## Screening crystals of space group P2_1 that contain germanium for a target Young's modulus

Which of 13 crystals of space group P2_1 that contain germanium has a Young's modulus of 249 GPa, to within 7 GPa? To answer this, the Young's modulus is calculated for one candidate at a time, with MACE-MPA-0 in MACE.

The table below lists the volume per atom of each candidate, taken from earlier calculations.

| candidate | volume per atom (Å³) |
|---|---|
| Ru2SiGe | 13.9 |
| Fe2SiGe | 11.7 |
| SiGe4Sn | 24.6 |
| Si3GeC2 | 13.4 |
| CoPdSiGe | 13.5 |
| Ni4Si3Ge | 12.5 |
| CoRuSiGe | 12.8 |
| FePtSiGe | 14.0 |
| CoPtSiGe | 14.0 |
| NiPdSiGe | 14.3 |
| CoNiSiGe | 11.7 |
| CrFeSiGe | 12.5 |
| Ba2SiGeO6 | 17.3 |

Earlier results for crystals of space group P2_1 that contain germanium show that those with a larger volume per atom mostly have a lower Young's modulus. This guides the choice of the next candidate.

The search begins with Si3GeC2, for which the calculation gives 170 GPa. Since the value falls short of the target, the next candidate should have a smaller volume per atom. This is Fe2SiGe, at 11.7 Å³, which yields 254 GPa. This crystal meets the requirement, and the search is complete.